At which strain along [110] under uniaxial stress does the minimum direct gap of Ba2SnO4 (I4/mmm) come to 4.800 eV, within 0.003 eV? Calculations with HSE06 in VASP 6.6.1 answer this. The accessible settings are limited to -1, 0, +1 and +2 %.

Starting at 0 %, the calculation gives 4.794 eV. The value is too low, and the direction of change is not yet known. A second run at -1 % gives 4.801 eV. The result meets the target of 4.800 eV within tolerance. The search ends after two runs.